Among 12 crystals that contain lanthanum, the search looks for a refractive index of 2.279, within 0.020. Each candidate is calculated in turn with PBE in Quantum ESPRESSO. The table lists the minimum direct gap of every candidate, taken from earlier calculations.

```
candidate  structure  minimum direct gap (eV)
LaAlO3          R-3c                     4.10
La2MgTiO6        R-3                     3.32
LaCuSO        P4/nmm                     1.69
La2TiZnO6        R-3                     3.11
Ba2LaNbO6      Fm-3m                     3.11
NaLaO2          R-3m                     2.14
LaAgSO        P4/nmm                     1.34
La2O3          P-3m1                     3.99
LaYO3           P3m1                     4.46
LaAlO3          Imma                     3.90
LaClO         P4/nmm                     4.10
LiLaSO        P4/nmm                     3.18
```

Earlier results show a pattern for crystals that contain lanthanum. Those with a larger minimum direct gap mostly have a lower refractive index, which guides the next pick.

The first candidate is LaClO. Its refractive index comes out at 2.069.

To bring the value up, LiLaSO follows, whose minimum direct gap of 3.18 eV is smaller. Result: 2.265.

That matches the target of 2.279, so this is the crystal sought. The search ends after two runs.